The aim is to find, among 12 crystals that contain silicon, one with a minimum direct gap of 5.26 eV, within 0.20 eV. Candidates are calculated one by one with r2SCAN in VASP. The table lists the mean nearest-neighbour distance for each candidate, taken from earlier calculations.

```
candidate           mean nearest-neighbour distance (Å)
SiC2 (Imm2)                                       1.688
SiGe9 (I-4m2)                                     2.444
KGaSiO4 (P6_3)                                    1.839
Na2ZnSiO4 (Pc)                                    1.834
RuSi (P2_13)                                      2.380
Si3GeO8 (P2/m)                                    1.786
Si5Ge6Sn (Cm)                                     2.412
BaSiF6 (R-3m)                                     1.834
TaAlSiGeO8 (I-4m2)                                1.727
ZrSi3O8 (P-4m2)                                   1.639
Zr2HfSiO8 (Immm)                                  1.913
Si4SnC5 (I-4m2)                                   1.924
```

For crystals that contain silicon, earlier results show mean nearest-neighbour distance and minimum direct gap mostly moving in opposite directions. A larger mean nearest-neighbour distance therefore points to a smaller minimum direct gap.

The first candidate is Si4SnC5, with a minimum direct gap of 1.57 eV. The value falls short of the target, which points to a smaller mean nearest-neighbour distance. ZrSi3O8, with 1.639 Å, gives 5.24 eV. The target is met by ZrSi3O8, at 5.24 eV, after two runs.